At which share of As replaced by Sb does the lattice parameter a of InAs (zinc blende) come to 6.513 Å, within 0.020 Å? PBE calculations in Quantum ESPRESSO 7.5 were used to find out. Runs were restricted to 0, 25, 50, 75 and 100 %.

Run one was done at 100 % and gave 6.632 Å. The search started from an end setting, where the value was found to be too high. This left settings on one side only. 50 % followed and yielded 6.413 Å.

The last two runs, joined by a straight line, indicated about 73 %. At 75 %, the closest available, the result was 6.523 Å. The result met the target of 6.513 Å within the tolerance, so no further runs were made.